## Share of As replaced by N and the mean nearest-neighbour distance of Ga3In2As5 (C2)

The task is to find the share of As replaced by N at which Ga3In2As5 (C2) has a mean nearest-neighbour distance of 2.12 Å, within 0.02 Å. The runs use PET-MAD-S 1.6 in UPET. The calculations can be done at 0, 40, 60, 80 and 100 % and at no other setting.

The first run is at 0 %. It gives 2.49 Å. The first run used a setting at one end of the range. Its result was too high. Only settings on one side remain. The next run uses 60 % and gives 2.11 Å.

The result is close enough to the target 2.12 Å. No further run is needed. By interpolation, the value would be exactly 2.12 Å at about 58.4 %.